I looked for one of 14 crystals of space group P4/nmm with a maximum zone-centre phonon frequency without LO shift of 571 cm⁻¹ within 10 cm⁻¹, calculating the candidates one by one with PET-MAD-S 1.6 in UPET 0.3.1. The candidates' volumes per atom, from calculations done earlier, are set out in this table:

\begin{tabular}{lr}
\hline
candidate & volume per atom (Å³) \\
\hline
TaCu & 15.0 \\
MgAgP & 17.6 \\
TiNbN2 & 10.2 \\
MgCuP & 14.9 \\
MgAuP & 18.1 \\
LaCuSO & 16.8 \\
ZrWN & 14.2 \\
YPt2SnP & 19.6 \\
LiBe2Ge2 & 14.4 \\
CsKAgSbCl6 & 30.1 \\
NbCrN & 11.2 \\
VAlN & 11.0 \\
CaPdBN & 13.4 \\
YInPt2P & 19.5 \\
\hline
\end{tabular}

I chose candidates with one trend in mind: in earlier results for crystals of space group P4/nmm, those with a larger volume per atom tend to have a lower maximum zone-centre phonon frequency without LO shift. The first candidate was YPt2SnP, with a maximum zone-centre phonon frequency without LO shift of 302 cm⁻¹. Since the result is below the target, I picked MgCuP, whose volume per atom is smaller, at 14.9 Å³. It came out at 347 cm⁻¹. The value falls short, which calls for a smaller volume per atom. VAlN, with 11.0 Å³, gave 576 cm⁻¹. This crystal fits the target, so no further candidates needed checking.